**Pb2SeS (P4/mmm): finding the shear strain between [001] and [110] that gives the wanted minimum direct gap**

This entry records a search over shear strain between [001] and [110] for Pb2SeS (P4/mmm). The target is a minimum direct gap of 0.70 eV, within 0.01 eV, and each run is an HSE06 calculation in VASP 6.6.1. The available runs cover 0, +1.5, +3 and +4.5 % and nothing in between.

The first run, at 0 %, gives 0.73 eV. My first run used a setting at one end of the available range, and the value came out too high. That left only the settings on one side. I ran +3 % next, and it gave 0.65 eV. From a straight line through the last two runs I expect the target near +1.1 %, so I go to +1.5 %, the closest available. The result is 0.70 eV. This result meets the target within the tolerance, and three runs were enough.